This search determines the biaxial strain in the (0001) plane that gives Mo4Te6SeS (P3m1) a minimum direct gap of 0.785 eV within 0.010 eV. Each run is an HSE06 calculation in VASP. Geometries come from a prior relaxation with r2SCAN+rVV10. No runs can be made at settings other than -1.6, -0.8, 0 and +0.8 %.

At 0 %, the first calculation gives 0.615 eV.

A second run at +0.8 % is needed to establish the direction, since the first value is too low. It gives 0.533 eV.

A straight line through the last two runs reaches the target at about -1.66 %. The nearest available setting is -1.6 %, which gives 0.783 eV.

The value falls inside the tolerance, which ends the search.

For reference, all runs are tabulated below in the order of execution.

```
strain (%)  minimum direct gap (eV)
0                             0.615
0.8                           0.533
-1.6                          0.783
```